Finding the pressure that gives MnCo2Si (Heusler) a chosen Fermi velocity

For MnCo2Si (Heusler), the Fermi velocity depends on pressure. Which value gives 5.099 ×10⁵ m/s, within 0.005 ×10⁵ m/s? PBE calculations in GPAW decide. The choice of settings is fixed. Calculations can be done at 0, 2.5, 5 and 7.5 GPa, and at no other values.

First try: 0 GPa. This gives 4.999 ×10⁵ m/s. The first run used the setting at one end of the range. Its result was too low. Only settings on one side remain, so 5 GPa comes next. It gives 5.067 ×10⁵ m/s.

The linear estimate from the last two runs is 7.4 GPa. Nearest to that is 7.5 GPa, which gives 5.101 ×10⁵ m/s. The result matches 5.099 ×10⁵ m/s within the tolerance. We stop here.